This search asks at which pressure In4Te2SeS (Fmm2) reaches a density of 6.1 g/cm³, within 0.1 g/cm³. Quantum ESPRESSO with PBEsol supplies the values. The available runs use 0, 1, 2 and 4 GPa, and nothing lies in between.

At 2 GPa, the first calculation yields 6.5 g/cm³. The current result is too high. Since pressure raises the density, the next run moves to 0 GPa, which gives 6.1 g/cm³. This lies within the tolerance, so the search stops after two runs.